# Search among crystals that contain nitrogen for a target effective hole mass

Which of 8 crystals that contain nitrogen has an effective hole mass of 3.4 mₑ, within 0.1 mₑ? The effective hole mass is calculated with r2SCAN in the unnamed plane-wave code, one candidate at a time. The table lists the band gap of every candidate, taken from earlier calculations.

| candidate | structure | band gap (eV) |
|---|---|---|
| Y2ScInN4 | Cm | 1.364 |
| Sc3AlN4 | Pm | 1.371 |
| YSc4N5 | C2/m | 0.395 |
| Ca2H3NO6 | P-62m | 3.373 |
| InBN2 | R3m | 1.165 |
| Ga5In3N8 | P3m1 | 0.742 |
| Li2Cu2NCl | Immm | 2.020 |
| SiGe4SnN8 | R3m | 2.060 |

Among crystals that contain nitrogen, a larger band gap has mostly gone with a larger effective hole mass in earlier results. The search uses this as a guide.

First, Li2Cu2NCl is calculated. Result: 1.5 mₑ. Too low. A crystal with a larger band gap is chosen, Ca2H3NO6 (3.373 eV), and gives 3.4 mₑ. With this result inside the tolerance, the crystal is identified and the search is complete after two runs.